Among 9 crystals of three elements, we look for one whose effective hole mass equals 4.4 mₑ, within 0.2 mₑ, calculating one candidate after another with LDA in Quantum ESPRESSO 7.5. The crystal structures come from a prior relaxation with PBE.

Earlier calculations provide the following values of the minimum direct gap for the candidates.

```
candidate  structure  minimum direct gap (eV)
LiTlF4          R-3m                    2.691
ZrSi5N8         R-3m                    1.455
Al3As2P        I-4m2                    1.730
PbZrO3          Amm2                    2.826
TiSiC2          P3m1                    0.975
GaAlN2        Pmn2_1                    2.785
CaPbF4          R-3m                    4.674
Zn4TeSe3       P-43m                    0.705
AlBP2             Pm                    0.545
```

The search draws on earlier results for crystals of three elements, which show that a larger minimum direct gap mostly comes with a larger effective hole mass.

For the first candidate, TiSiC2, the calculation yields an effective hole mass of 0.8 mₑ. Since the value is too low, the next choice is PbZrO3, with a larger minimum direct gap of 2.826 eV. The calculation returns 0.6 mₑ. The result for PbZrO3 moves away from the target, against the rule of thumb, so the minimum direct gap does not decide the outcome alone. The search continues. Since the value is too low, the next choice is CaPbF4, with a larger minimum direct gap of 4.674 eV. The calculation returns 4.5 mₑ. That identifies the crystal in question, which ends the search after three runs.